Target volume per atom within a group of crystals that contain yttrium

Target: a volume per atom of 21.735 Å³, within 0.700 Å³. Candidates: 10 crystals that contain yttrium. Each is calculated in turn with PW91 in GPAW 26.7.0. The table lists the mean atomic mass of all candidates, known beforehand.

| candidate | structure | mean atomic mass (u) |
|---|---|---|
| YPtSb | half-Heusler | 135.2 |
| YScN2 | P4/mmm | 40.5 |
| YZn | CsCl type | 77.1 |
| Y2PN | P4/mmm | 55.7 |
| YSc2F9 | Cmmm | 29.2 |
| YPb3 | Cu3Au type | 177.6 |
| YSe | rock salt | 83.9 |
| YAuTe2 | R3m | 135.3 |
| YGaO3 | R-3c | 41.3 |
| YNi2B2C | I4/mmm | 40.0 |

Among crystals that contain yttrium, those with a higher mean atomic mass mostly have a larger volume per atom. The search uses this.

Run 1 is YAuTe2. Its volume per atom comes out as 36.384 Å³. This is too high. The next candidate is YGaO3, whose mean atomic mass is lower, at 41.3 u. It gives 11.428 Å³. Linear estimate: a mean atomic mass of about 80.1 u. Nearest remaining candidate: YZn, with 77.1 u. Result: 22.755 Å³. That is too high. So the next candidate has a lower mean atomic mass: Y2PN, with 55.7 u. It gives 18.923 Å³. Status: no match. Expected mean atomic mass range: 55.7 u to 77.1 u, from the results so far and the search rule. Untried candidates in this range: none. Closest result: YZn, with 22.755 Å³.